# A search over biaxial strain in the (0001) plane for a target isotopically pure lattice thermal conductivity at 300 K of AlBPN (P3m1)

Using PBEsol in Quantum ESPRESSO 7.5, we look for the biaxial strain in the (0001) plane at which the isotopically pure lattice thermal conductivity at 300 K of AlBPN (P3m1) comes to 203 W/(m K), with a tolerance of 3 W/(m K). Only the settings 0, +0.8, +1.6 and +2.4 % are open to us for calculations.

We start at +2.4 % and obtain 145 W/(m K).

I start at one end of the range, and the result falls short. This leaves settings on one side only. With +0.8 %, the value becomes 184 W/(m K).

A linear estimate from the last two points puts the target at about +0.02 %. The closest setting available is 0 %, and it yields 203 W/(m K).

Since the value is within the tolerance, the search ends.